Which of 12 films with (11-20) faces has an electron affinity of 3.3 eV, within 0.1 eV? To answer this, the electron affinity is calculated candidate by candidate at the PBEsol level using VASP 6.6.1. All structures had been optimised with PBE before the present calculations. Earlier calculations provide the band gap for every candidate, as summarised in the following table.

| candidate | crystal structure | film | band gap (eV) |
|---|---|---|---|
| CaAl2SiPb(11-20) | P3m1 | 8.7 Å | 0.190 |
| AlInS3(11-20) | R3c | 6.4 Å | 1.169 |
| Si2GeSn(11-20) | R3m | 4.1 Å, H-capped | 1.884 |
| InBP2(11-20) | R3m | 3.7 Å | 1.142 |
| Ga2BiSb(11-20) | R3m | 8.9 Å | 0.254 |
| CdPbTeS(11-20) | R3m | 6.4 Å | 1.798 |
| LaLuO3(11-20) | P3m1 | 3.8 Å | 3.017 |
| ZnTe(11-20) | wurtzite | 6.5 Å | 2.006 |
| In2SbP(11-20) | P3m1 | 17.8 Å | 0.202 |
| Si3Ge(11-20) | P3m1 | 7.8 Å, H-capped | 1.593 |
| AlIn4P5(11-20) | R3m | 6.2 Å | 0.691 |
| AlN(11-20) | wurtzite | 11.0 Å | 2.914 |

For films with (11-20) faces, earlier data suggest that the electron affinity is mostly smaller where the band gap is larger, which is used to direct the search.

We begin with Si2GeSn(11-20), for which the electron affinity is 3.1 eV.

With the value too low, a smaller band gap is sought, and Si3Ge(11-20) (1.593 eV) is selected. It returns 3.2 eV.

This crystal therefore meets the criterion of 3.3 eV, and the search concludes after two runs.